Which of 11 crystals of space group P-4m2 attains a Young's modulus of 233 GPa, within a tolerance of 7 GPa? Candidates are calculated in turn, at the PET-OMat-S level in UPET 0.3.1. Earlier calculations give the volume per atom of each candidate, as listed in the table below.

| candidate | volume per atom (Å³) |
|---|---|
| Co3Ni3Ru2 | 11.7 |
| Si3C | 14.9 |
| ZrHf2WO8 | 11.1 |
| Zr2HfNbO8 | 11.3 |
| Hf2TiVMo8 | 17.3 |
| Al3Sb2As | 27.9 |
| Ni3Pt3Sb2 | 15.1 |
| Li12ReMoN8 | 9.9 |
| ZrNbO4 | 11.3 |
| TiAl2GaAs4 | 24.0 |
| SiGe3 | 22.9 |

Earlier results for crystals of space group P-4m2 show that those with a larger volume per atom mostly have a lower Young's modulus, and this guides the choice of candidate. First in line is ZrHf2WO8, with a calculated Young's modulus of 247 GPa. This is too high, so a crystal with a larger volume per atom is taken next: Co3Ni3Ru2, whose volume per atom is 11.7 Å³. It gives 237 GPa. The target of 233 GPa is matched to within the tolerance, and the search among the crystals stops here.